I want to know at which biaxial strain in the (0001) plane the volume per atom of Ga4TeSeS2 (P3m1) comes to 24.7 Å³, within 0.1 Å³. To find out, I run PBE+D3(BJ) calculations in VASP 6.6.1. For this question, I am limited to -1.6, -0.8, 0, +0.8 and +1.6 %.

At 0 % the calculation gives 24.2 Å³. My result is too low at this point. Since stretching a crystal usually gives it more volume, the next setting should be +0.8 %. It gives 24.5 Å³.

Fitting a straight line through the two latest runs, I estimate +1.33 %. At +1.6 %, the closest setting available, the value is 24.8 Å³. The result is close enough to the target, so I end the search after three runs.